**Matching a target formation energy within crystals that contain gallium**

A crystal is sought among 12 crystals that contain gallium whose formation energy lies within 0.070 eV/atom of −0.495 eV/atom. The candidates are calculated in turn with PBEsol, run in SIESTA. Known mean atomic masses of the candidates:

```
candidate    structure  mean atomic mass (u)
Mn6ZnGaC2       P4/mmm                    49
GaInSbN            R3m                    80
Ga2CO              R3m                    42
GaIn2P3           P3m1                    65
GaSb3As4           R3m                    92
Ga3InP4          P-4m2                    56
Na3GaF6          Fm-3m                    25
Li2Ga2Te3Se       Fmm2                    77
Ga3Hg         P6_3/mmc                   102
Al2Ga4SbAs5         Pm                    69
Ga3AuPt2            C2                   133
Sc2GaN3          P-3m1                    34
```

For crystals that contain gallium, earlier results indicate that a higher mean atomic mass mostly goes with a higher formation energy. The search uses this relation.

The first candidate is Al2Ga4SbAs5. Its formation energy comes out as −0.296 eV/atom. The last value is too high. Choosing a lower mean atomic mass leads to Ga3InP4, with a mean atomic mass of 56 u, which gives −0.326 eV/atom. A candidate with a lower mean atomic mass should bring the value down. The next one is Ga2CO, whose mean atomic mass is 42 u, and it gives −0.509 eV/atom. This matches the target of −0.495 eV/atom within the tolerance. The crystal sought has been found.